The question for Co8Si3Ge5 (R3) is at which pressure its density reaches 8.34 g/cm³, within 0.02 g/cm³. We answer it with LAK calculations in VASP. The choice is restricted to the settings we can actually run, which are 0, 3, 6 and 9 GPa.

Our first run is at 3 GPa. It comes out at 8.22 g/cm³. So far the result is too low. We know that pressure raises the density, so that points to 9 GPa as the next setting. It gives 8.45 g/cm³. A straight line through the last two runs reaches the target at about 6.1 GPa. The nearest available setting is 6 GPa, which gives 8.34 g/cm³. Close enough to the target of 8.34 g/cm³, so we are done after three runs.

The table below lists every run from this memo in the order it was carried out.

\begin{tabular}{lr}
\hline
pressure (GPa) & density (g/cm³) \\
\hline
3 & 8.22 \\
9 & 8.45 \\
6 & 8.34 \\
\hline
\end{tabular}